### Which of the crystals of the Cu3Au type has the maximum zone-centre phonon frequency without LO shift I was after

To find which of 12 crystals of the Cu3Au type reaches a maximum zone-centre phonon frequency without LO shift of 244 cm⁻¹ (within 5 cm⁻¹), I ran PET-MAD-S 1.6 in UPET on one candidate after another.

For each candidate, the volume per atom is known from earlier calculations and is shown below.

| candidate | volume per atom (Å³) |
|---|---|
| YSn3 | 25.9 |
| LiGa3 | 16.3 |
| CaSn3 | 26.5 |
| BaSn3 | 30.8 |
| ThSn3 | 26.1 |
| NbW3 | 16.7 |
| SrSn3 | 28.6 |
| ZrZn3 | 16.4 |
| PtRh3 | 14.1 |
| YPt3 | 17.3 |
| LiIn3 | 22.8 |
| HfIr3 | 15.4 |

For crystals of the Cu3Au type, earlier results show that those with a larger volume per atom mostly have a lower maximum zone-centre phonon frequency without LO shift, so I used that to guide the choice.

The first run, on LiGa3, gives 315 cm⁻¹.

This is too high, so a crystal with a larger volume per atom is next: LiIn3, with 22.8 Å³. It gives 241 cm⁻¹.

This is the one, and the search ends here.